Search over strain along [100] under uniaxial stress for a target density in Ti4Si3Ge (P2/m)

This section follows a search for the strain along [100] under uniaxial stress that brings the density of Ti4Si3Ge (P2/m) to 4.933 g/cm³, with a tolerance of 0.006 g/cm³, based on PBEsol runs in Quantum ESPRESSO. Runs are available at 0, +1.5, +3 and +4.5 % and at no other settings, which means the setting in question can only be one of these.

The search begins at 0 %, where the result is 4.969 g/cm³. It is known that stretching a crystal usually lowers its density. With the current value too high, this pointed the search toward +1.5 %, and the run there gave 4.931 g/cm³.

Since the value is within the tolerance, the search ends at this run, having used two runs in total. By interpolation between the runs, exactly 4.933 g/cm³ would fall at about +1.42 %.